### Finding the shear strain between [11-20] and [1-100] that gives CaCu4As2 (R-3m) a target mean nearest-neighbour distance

Calculations with PET-OMat-S in UPET 0.3.1 are used to find the shear strain between [11-20] and [1-100] at which CaCu4As2 (R-3m) has a mean nearest-neighbour distance of 2.526 Å, within 0.001 Å. Calculations can be performed at 0, +1.2, +2.4 and +3.6 % only.

The search starts at 0 %, where the result is 2.537 Å. With the first run at an end of the range and its value too high, only one direction is left to explore. The workflow continues with +2.4 %: 2.526 Å. This value is close enough to the target, and the search stops here.